## Selection of a crystal by density of states near the Fermi level from crystals of space group P3m1 that contain ruthenium

We sought, among 11 crystals of space group P3m1 that contain ruthenium, a crystal with a density of states near the Fermi level of 0.509 states/eV per atom to within 0.030 states/eV per atom. Candidates were calculated one after another with PBE using Quantum ESPRESSO. The crystal structures had previously been relaxed with PBEsol. Below, each candidate is listed together with its known mean atomic mass.

```
candidate  mean atomic mass (u)
Co8NiRu                   63.12
Co2NiRu                   69.41
Co2RhRu                   80.46
NiCuRu                    74.44
HfTiRuN3                  61.57
TaRuCN                    77.01
Al3NiCuRu                 50.71
Al6CoRu3                  52.40
Ru2MoCN2                  56.35
HfNbRuN3                  69.08
MnCoRu2                   79.00
```

Earlier results for crystals of space group P3m1 that contain ruthenium show that those with a higher mean atomic mass mostly have a higher density of states near the Fermi level. This trend was used to guide the choice among the candidates.

For Co2RhRu, the first candidate, the calculation yields 1.040 states/eV per atom. The value lies above the target. The next candidate, Co8NiRu, has a lower mean atomic mass of 63.12 u and gives 0.915 states/eV per atom. As the result exceeds the target, we turned to a crystal with a lower mean atomic mass, namely Al3NiCuRu (50.71 u), which yields 0.513 states/eV per atom. With the tolerance met, this crystal is identified as the one sought.